### Choice of the strain along [100] under uniaxial stress for a given mean nearest-neighbour distance of Ni3Cu3Sn2 (Pm)

Calculations with PET-MAD-S 1.6 in UPET are used to find at which strain along [100] under uniaxial stress the mean nearest-neighbour distance of Ni3Cu3Sn2 (Pm) comes to 2.547 Å, within 0.001 Å. Only the settings -2, -1, 0, +1 and +2 % can be used.

At +1 %, the first run gives 2.572 Å.

The last result is too high, and stretching a crystal usually moves its atoms apart. The next setting is 0 %. It yields 2.567 Å.

We go further in the same direction, to −1 %. The result is 2.557 Å.

From a straight line through the last two points, the target lies at about −2.0 %. The run at −2 % gives 2.547 Å.

This lies within the tolerance. The search stops here, after four runs.